## Finding the pressure that gives AlBP2 (P-4m2) the wanted band gap

This search concerns AlBP2 (P-4m2). We want the pressure at which its band gap is 0.21 eV, within 0.03 eV. All runs use PBEsol in VASP. You can run the calculation at 0, 5, 10 and 20 GPa, but at no other setting.

First we calculate at 0 GPa. This gives 0.51 eV. The first setting was at the edge of the range. Its result is too high. The remaining settings all lie on one side of it. Next comes 5 GPa, which gives 0.35 eV. We draw a straight line through the last two results. It meets the target at about 9.4 GPa. We run at 10 GPa, the closest setting we have, and get 0.20 eV. This is within the tolerance, so the search ends.